### Si3N4 (P31c): the strain along [0001] under uniaxial stress needed for a target minimum direct gap

Calculations with PBEsol in GPAW determine at which strain along [0001] under uniaxial stress the minimum direct gap of Si3N4 (P31c) reaches 4.27 eV, to within 0.03 eV. All calculations use structures previously relaxed with PBE. No setting other than -2.4, -1.2, 0, +1.2 and +2.4 % can be run.

The search starts at 0 %, which gives 4.58 eV. The value lies above the target. With one point the direction is unknown, so a second run follows at -2.4 %, giving 4.26 eV. The target is reached at -2.4 % with 4.26 eV, after two runs in total.